## Mean nearest-neighbour distance of CoCu2 (I4/mmm) as a function of biaxial strain in the (110) plane

A series of PBEsol calculations with GPAW was used to identify the biaxial strain in the (110) plane at which the mean nearest-neighbour distance of CoCu2 (I4/mmm) comes to 2.465 Å, within 0.001 Å. Calculations are available only at the following settings: -1, 0, +1 and +2 %.

The search started at 0 % with a result of 2.459 Å.

As the result lies below the target and a single run does not indicate which way to proceed, we tried +2 %, which gives 2.447 Å.

Drawing a straight line through the two most recent runs gives an estimate of about -1.0 %. The nearest setting available is -1 %, which yields 2.465 Å.

The tolerance is thus satisfied, and the search terminates after three runs.